This section describes how I searched for the biaxial strain in the (100) plane at which the mean nearest-neighbour distance of Mg3HgO4 (Cmmm) equals 2.109 Å within 0.002 Å, with calculations at the SCAN level in VASP 6.6.1. Only -2.25, -1.5, -0.75 and 0 % can be used as settings.

The first run, at 0 %, gives 2.132 Å. At this point the result was too high. It is known that stretching a crystal usually moves its atoms apart, so the next run used -0.75 % and gave 2.120 Å.

A straight line through the last two runs reaches the target at about -1.44 %. The nearest available setting is -1.5 %, which gives 2.108 Å. That is close enough to the target of 2.109 Å, and no further runs were needed.